This search looks for a crystal with a minimum direct gap of 2.5 eV, within 0.1 eV, among 11 crystals of space group I-4m2. Each candidate in turn gets an RPBE calculation in GPAW. All calculations use structures relaxed beforehand with PBEsol. Below, each candidate appears with its known mean atomic mass.

| candidate | mean atomic mass (u) |
|---|---|
| Ga2InP3 | 57.86 |
| NbAlSi2O8 | 25.34 |
| ZrHfSi2O8 | 37.82 |
| ZrTiSi2O8 | 26.94 |
| LuNbSi2O8 | 37.67 |
| ScNbSi2O8 | 26.84 |
| CaLiAgS2 | 43.80 |
| Al3SbP2 | 44.11 |
| Al3BiAs2 | 73.30 |
| YNbSi2O8 | 30.50 |
| NaLiLu2O4 | 55.48 |

The choice follows a trend in earlier results for crystals of space group I-4m2: where the mean atomic mass is higher, the minimum direct gap is mostly smaller. A calculation on ZrHfSi2O8 opens the search and returns 5.2 eV. This is too high, so the next candidate has a higher mean atomic mass: Ga2InP3, at 57.86 u. It gives 1.4 eV. Joining the last two results by a straight line gives a mean atomic mass of roughly 52.06 u. We take NaLiLu2O4 (55.48 u), the nearest candidate left, and obtain 4.2 eV. No untried candidate has mean atomic mass between 55.48 u and 57.86 u, which is where the results and the search rule place the wanted crystal. The search therefore ends here. The closest value comes from Ga2InP3, with 1.4 eV.